What biaxial strain in the (0001) plane brings the mean nearest-neighbour distance of AlN (wurtzite) to 1.904 Å, within 0.001 Å? This was settled by calculations with r2SCAN, using the unnamed code. Calculations are restricted to the settings -0.75, 0, +0.75 and +1.5 %, and no others can be run.

A first run was made at 0 % and gave 1.888 Å. Because the result so far was too low and stretching a crystal usually moves its atoms apart, +0.75 % was chosen next. It gave 1.897 Å. By a linear estimate through the last two runs, about +1.33 % would be needed. At +1.5 %, the nearest setting available, 1.904 Å was obtained. This agrees with the target of 1.904 Å within the tolerance. In total, three runs were made.